### Searching crystals that contain nitrogen for a wanted density

The task: among 12 crystals that contain nitrogen, find a crystal with a density of 6.610 g/cm³, within 0.090 g/cm³. MACE 0.3.16 with MACE-MPA-0+D3(BJ) calculates one candidate after another. For every candidate, we already know the mean atomic mass, listed here:

```
candidate         mean atomic mass (u)
CdGe2SnN4 (Cm)                      54
ScAlN2 (Pmmn)                       25
BaSiN2 (P3m1)                       48
MgGeN2 (Pna2_1)                     31
Sc3Ga5N8 (I-4m2)                    37
AlIn7N8 (Cm)                        59
YSc2Al2N5 (R3m)                     30
NaSnN (P6_3mc)                      52
AlGa5N6 (P31m)                      38
Ga2PN (R3m)                         46
YSc4N5 (R-3m)                       34
Si2Ge3SnN8 (Pm)                     36
```

Earlier results for crystals that contain nitrogen guide the search. In these crystals, the density is mostly higher when the mean atomic mass is higher. The first candidate, Sc3Ga5N8, gives 4.973 g/cm³. Too low, so we pick a crystal with a higher mean atomic mass, namely AlIn7N8 at 59 u. It yields 6.527 g/cm³. With this result, the search has found the crystal it needs.